Among crystals of two elements, a crystal with the right maximum zone-centre phonon frequency without LO shift

Which of 9 crystals of two elements has a maximum zone-centre phonon frequency without LO shift of 267.74 cm⁻¹, within 20.00 cm⁻¹? To find out, the maximum zone-centre phonon frequency without LO shift is calculated with rev-vdW-DF2 in Quantum ESPRESSO 7.5, one candidate at a time. What earlier calculations tell us about the volume per atom of the candidates is summarised in this table.

<table>
<tr><th>candidate</th><th>volume per atom (Å³)</th></tr>
<tr><td>BeCl2 (Ibam)</td><td>21.9</td></tr>
<tr><td>TiTe2 (CdI2 type)</td><td>26.7</td></tr>
<tr><td>BAs (P6_3/mmc)</td><td>18.4</td></tr>
<tr><td>SnSe (Pnma)</td><td>27.4</td></tr>
<tr><td>SnS (P4/nmm)</td><td>25.2</td></tr>
<tr><td>HgBr2 (Cmc2_1)</td><td>32.6</td></tr>
<tr><td>ZrS2 (fluorite)</td><td>20.2</td></tr>
<tr><td>PtSe2 (CdI2 type)</td><td>20.6</td></tr>
<tr><td>GaN (P-6m2)</td><td>13.7</td></tr>
</table>

In earlier calculations on crystals of two elements, a larger volume per atom has mostly been accompanied by a lower maximum zone-centre phonon frequency without LO shift, which gives the search a sensible direction.

For PtSe2, the first crystal tried, the result is 211.66 cm⁻¹.

Being too low, the result points towards a smaller volume per atom, so ZrS2 is tried next. Its volume per atom is 20.2 Å³, and it yields 265.46 cm⁻¹.

This result is close enough to the target of 267.74 cm⁻¹, which makes this crystal the one sought.